This workflow searches 11 films with (010) faces that contain germanium for a work function of 3.08 eV, accepting results within 0.03 eV. Each candidate is calculated in turn with PBEsol in VASP.

Each candidate's mean nearest-neighbour distance has already been calculated. The values are summarised in the table below.

| candidate | crystal structure | film | mean nearest-neighbour distance (Å) |
|---|---|---|---|
| Pt2SiGe(010) | – | 12 Å, Ge at the surface | 2.4082 |
| Si4GeC(010) | Imm2 | 5.4 Å | 2.1412 |
| CoNiSiGe(010) | Pmc2_1 | 11.6 Å | 2.2643 |
| Ni2Pt2Si3Ge(010) | – | 11 Å, Ge at the surface | 2.3573 |
| Ca2AgGe(010) | Amm2 | 5.8 Å | 2.8528 |
| Pd2SiGe(010) | P2_1/m | 5.2 Å | 2.4008 |
| TiNbGe2(010) | Cmmm | 7.0 Å | 2.6080 |
| Pd5PtGe3(010) | Amm2 | 5.8 Å | 2.4713 |
| NiRuGe2(010) | Pmn2_1 | 16.8 Å | 2.3941 |
| SiGeSn2(010) | Fmm2 | 7.9 Å | 2.5939 |
| Ti2SiGe(010) | P-6m2 | 3.5 Å | 2.4791 |

The search draws on a trend seen in earlier results for films with (010) faces that contain germanium, where a larger mean nearest-neighbour distance mostly comes with a smaller work function. We begin with SiGeSn2(010), which gives 4.28 eV. The result lies above the target. We therefore move to a larger mean nearest-neighbour distance and try Ca2AgGe(010) (2.8528 Å), which gives 3.10 eV. This is the crystal the search was looking for, so it ends here.